For TiAl (P4/mmm), we look for the pressure at which the elastic constant C33 comes to 189.7 GPa within 1.0 GPa. All runs use PBEsol and are done in VASP 6.6.1. Runs can be done at 0, 2, 4, 6 and 8 GPa, but not at any setting in between or beyond.

The first run, at 0 GPa, gives 175.1 GPa. The value from the first run, taken at one end of the settings, is too low. Settings on one side are all that is left to try. Next comes 2 GPa, giving 182.7 GPa. From a straight line through the two latest results, the target should be reached at about 3.8 GPa. Running at 4 GPa, the nearest option, gives 189.5 GPa. That meets the target of 189.7 GPa. The search is complete after three runs.